## Density of crystals that contain lanthanum: search for a set value

We seek, among 14 crystals that contain lanthanum, one whose density is 7.41 g/cm³ within 0.09 g/cm³, calculating the density of one candidate at a time with SevenNet-l3i5 in SevenNet.

The mean atomic mass of each candidate is already known:

```
candidate,structure,mean atomic mass (u)
LaScAl2O6,Fm-3m,33
LaNb2AgO7,I-4m2,50
LaGaO3,P6_3/mmc,51
LaLuSc2O6,I-42m,50
RbLaRu2O6,P4/mmm,52
La2YAl3O9,P-3m1,39
LaGaO3,C2/m,51
LaZnPt4,Cmmm,164
LaBO3,Pnma,40
La2CdCu2,Cmmm,103
LaScAl2O6,P-3m1,33
LaAl2FeO6,Fm-3m,34
LaTaPb2O6,Amm2,83
LaTaSe2O2,R-3m,85
```

In earlier results for crystals that contain lanthanum, the density is mostly higher where the mean atomic mass is higher. This is used to select among the candidates.

1. First, LaGaO3 (P6_3/mmc). Result: 5.91 g/cm³.
2. Too low. Next candidate, higher in mean atomic mass: LaTaPb2O6 (83 u), with 7.39 g/cm³.

The result matches the target 7.41 g/cm³, so this is the crystal looked for. The search stops after two runs.